The question here is at which share of Na replaced by Li the band gap of Na6CdBr8 (Fm-3m) reaches 3.305 eV, within 0.008 eV. Calculations with PBEsol in the unnamed plane-wave code are used to answer it. Calculations are available only at the following settings: 0, 33.3, 50, 83.3 and 100 %.

Starting at 50 %, the result is 3.280 eV. This is too low, and from one run alone we cannot tell which way to go. A second run at 0 % gives 3.344 eV. Drawing a straight line through the two most recent results, the target lies at roughly 30 %. At the nearest setting, 33.3 %, the result is 3.318 eV. The search ends without a match. The target of 3.305 eV lies between the results for 33.3 % and 50 %, two neighbouring settings, yet neither is close enough. Of the two, 33.3 % comes nearest, with 3.318 eV. Interpolating linearly between them places the target at roughly 39 %.